# Finding the biaxial strain in the (11-20) plane that gives Au (hcp) the wanted Fermi velocity

For Au (hcp), we search for the biaxial strain in the (11-20) plane that gives a Fermi velocity of 12.39 ×10⁵ m/s, within 0.02 ×10⁵ m/s. Each run uses PBEsol+D3 in GPAW. The crystal structures used here are relaxed beforehand with PBE. The workflow accepts only -0.5, 0, +0.5 and +1 % as settings, so the answer has to come from this list.

Starting at 0 %, we obtain 12.26 ×10⁵ m/s. The result falls short, and a single run does not tell us which way to move. A run at −0.5 % gives 12.16 ×10⁵ m/s.

A straight line through the last two points meets the target at roughly +0.65 %. At +0.5 %, the nearest setting, we get 12.39 ×10⁵ m/s. This meets the target of 12.39 ×10⁵ m/s: +0.5 % gives 12.39 ×10⁵ m/s, after three runs in all.

The table below lists every run described above, in the order we made them.

| strain (%) | mean Fermi velocity (×10⁵ m/s) |
|---|---|
| 0 | 12.26 |
| −0.5 | 12.16 |
| 0.5 | 12.39 |